Aim: the biaxial strain in the (111) plane that brings the maximum zone-centre phonon frequency without LO shift of Cs2AgBiBr6 (Fm-3m) to 172.5 cm⁻¹, within 0.4 cm⁻¹. Method: PBEsol in VASP. The set of settings I can compute is fixed to 0, +1, +2 and +3 %, and no other setting can be checked.

My first calculation is at 0 %, with a result of 175.0 cm⁻¹. +1 % is my second choice: the first run sat at one end of the available settings and returned a value that was too high, so the remaining options all lie on one side. The run with +1 % gives 172.3 cm⁻¹. This is within the tolerance, so I stop here. Interpolating between the runs, I would expect exactly 172.5 cm⁻¹ at about +0.93 %.